For 13 crystals that contain lead, the task is to find one whose band gap equals 3.561 eV within 0.100 eV, by calculating the band gap of single candidates in SIESTA 5.4.2 with LDA. The geometries were taken from an earlier relaxation with r2SCAN. The table below lists the candidates together with their mean atomic mass, which is available beforehand.

| candidate | mean atomic mass (u) |
|---|---|
| ZnSn2Pb3S6 (P4mm) | 93.06 |
| ZrIn2PbO6 (R32) | 62.41 |
| TaFePb2O6 (P4/mmm) | 74.72 |
| Zr2SnPbO6 (Pmm2) | 60.44 |
| Zn2Pb2SeS3 (P3m1) | 90.04 |
| GaPt6Pb (P4/mmm) | 180.93 |
| Sr2ZrPbO6 (Fm-3m) | 56.97 |
| Zr2HfPb3Se9 (P3m1) | 112.89 |
| HfSi3PbO9 (P-6c2) | 43.85 |
| CaZr2PbO6 (Pmm2) | 52.57 |
| Si5Ge3PbC3 (P3m1) | 50.13 |
| Zn5PbS6 (P3m1) | 60.54 |
| HfPbO3 (I4/mcm) | 86.74 |

The choice of candidates is guided by earlier results for crystals that contain lead, in which a higher mean atomic mass mostly goes with a smaller band gap. Starting with Zn2Pb2SeS3, a value of 0.644 eV was obtained. As the last result is too low, HfSi3PbO9, with a lower mean atomic mass (43.85 u), was calculated next and gave 3.552 eV. The result lies within the tolerance, and the crystal is taken as the one that was looked for.